The aim is to identify, among 11 crystals that contain oxygen, one with a minimum direct gap of 5.0 eV within 0.1 eV, and to this end the candidates are calculated one at a time with PBE0 in VASP. The calculations start from crystal structures that had already been relaxed with PBE.

The table below lists the candidates together with their mean atomic mass, which is already known.

| candidate | structure | mean atomic mass (u) |
|---|---|---|
| Ba3CdP2O | P4/mmm | 86 |
| SiGeO4 | P2_1/c | 27 |
| Ti2SnPb3O9 | Cm | 65 |
| TiGa2O5 | C2/c | 33 |
| BaCaTi2O6 | P4/mmm | 37 |
| BaTi2PbO6 | I4mm | 54 |
| SiGeN2O | Cc | 29 |
| BeO | rock salt | 13 |
| ScInO3 | R3c | 42 |
| La3Si2N3O4 | Immm | 48 |
| Ba2YNbO6 | Fm-3m | 55 |

Among crystals that contain oxygen, a higher mean atomic mass has mostly gone together with a smaller minimum direct gap in earlier results, which provides a guide for the search.

1. The search begins with SiGeO4, whose minimum direct gap comes out as 5.4 eV.
2. The result is too high, so a candidate with a higher mean atomic mass is needed, and SiGeN2O, at 29 u, gives 5.9 eV.
3. The result for SiGeN2O moved away from the target, contrary to the rule of thumb, which shows that the mean atomic mass is not all that counts. The search nevertheless continues. Because the value exceeds the target, BaCaTi2O6 is tried next, since its mean atomic mass of 37 u is higher. It returns 4.2 eV.
4. A straight line through the last two results puts the target at a mean atomic mass of about 33 u. Among the remaining candidates, TiGa2O5 comes nearest, with 33 u, and it gives 4.9 eV.

The search therefore ends with this crystal, which matches the target of 5.0 eV after four runs.